Which thickness of a film with (11-20) faces gives MgZnSeS (P3m1) a minimum direct gap of 2.316 eV, to within 0.050 eV? This is determined by calculations with PBE in Quantum ESPRESSO. No settings other than 4, 8.1, 12.1 and 16.1 Å can be run.

The search begins at 16.1 Å, which gives 2.180 eV.
Too low at the extreme setting, so the next run moves inward. At 8.1 Å the result is 2.587 eV.
The target lies between the results at 8.1 Å and 16.1 Å, so the next run is at 12.1 Å. It gives 2.342 eV.
This is within the tolerance, and the search ends after three runs.

The following table gives all runs in the order in which they were carried out.

| thickness (Å) | minimum direct gap (eV) |
|---|---|
| 16.1 | 2.180 |
| 8.1 | 2.587 |
| 12.1 | 2.342 |